Goal: find the strain along [110] under uniaxial stress at which SrRuO3 (I4/mcm) has a maximum atomic spin moment of 0.972 μB, within 0.006 μB. We use LDA calculations in SIESTA. Before these calculations, all structures had been relaxed with PBE. Values are available at 0, +1, +2 and +3 %. Other settings have no entries.

First run: at +1 %, 0.958 μB. This is below the target, and the direction is not yet known. The next run is at 0 % and gives 0.975 μB. This is within the tolerance. The search ends here. Interpolating between the runs gives about +0.18 % for exactly 0.972 μB.